Among 10 crystals that contain fluorine, we look for one with a bulk modulus of 74 GPa, within 5 GPa, calculating each candidate separately with PBEsol in the unnamed plane-wave code.

The shortest interatomic distance of each candidate is known from earlier calculations and is listed below.

```
candidate	structure	shortest distance (Å)
KNiF3	cubic perovskite	2.001
ScOF	P4/nmm	2.077
YOF	P4/nmm	2.224
ZnF2	rutile	2.027
CsPbF3	cubic perovskite	2.407
SrF2	fluorite	2.493
LaOF	P4/nmm	2.375
TaO2F	P4_2/mmc	1.927
RbMnF3	cubic perovskite	2.111
CsSrF3	cubic perovskite	2.369
```

Earlier results for crystals that contain fluorine show that those with a larger shortest interatomic distance mostly have a lower bulk modulus. This guides the choice of candidates.

Calculating LaOF first gives a bulk modulus of 116 GPa.

Too high. A larger shortest interatomic distance should help, so SrF2 (2.493 Å) comes next and yields 73 GPa.

This is the crystal that was sought, and no further candidates need to be checked.